Target formation energy within crystals that contain scandium

This search covers 14 crystals that contain scandium. It seeks a formation energy of -0.7668 eV/atom (tolerance 0.0300 eV/atom) and calculates it with r2SCAN+rVV10 in VASP 6.6.1 for one candidate at a time. The volume per atom of each candidate, known from earlier calculations:

```
candidate    structure  volume per atom (Å³)
ScHfSb          P4/nmm                 22.68
Y3Sc2Ga3N8          Cm                 12.66
Sc3Ge2BiTe8         Pm                 30.38
YSc4InN6            Cm                 12.16
ScGeSbS4           R3m                 22.45
ScGeSbSe4          R3m                 25.09
ScSbSe3            R3m                 25.54
ScAlGaN3          P3m1                  9.66
ScAgBr4           P2/m                 28.38
YScAl2N4          Pmmm                 10.99
ScBN2             Pmm2                 10.29
ScPbAsBr2        P-6m2                 38.27
Sc2Ge2S5         P-3m1                 20.68
Sc2GeTe4          R-3m                 31.17
```

Among crystals that contain scandium, a larger volume per atom has mostly gone with a higher formation energy in earlier results, and the choice follows this.

For ScGeSbS4, the first candidate, the result is -0.9469 eV/atom. Too low. Next comes ScSbSe3, with a larger volume per atom of 25.54 Å³, giving -1.0966 eV/atom. Against the rule of thumb, ScSbSe3 moved the result away from the target, so volume per atom alone does not decide. The search continues. To bring the value up, Sc2GeTe4 follows, whose volume per atom of 31.17 Å³ is larger. Result: -0.3625 eV/atom. A linear estimate gives a volume per atom of about 28.07 Å³. The closest remaining candidate is ScAgBr4, at 28.38 Å³, with -1.6182 eV/atom. On a straight line through the last two points, the target lies near a volume per atom of 30.27 Å³. Sc3Ge2BiTe8 (30.38 Å³) is nearest and yields -0.7871 eV/atom. That matches the target of -0.7668 eV/atom, so this is the crystal sought. The search ends after five runs.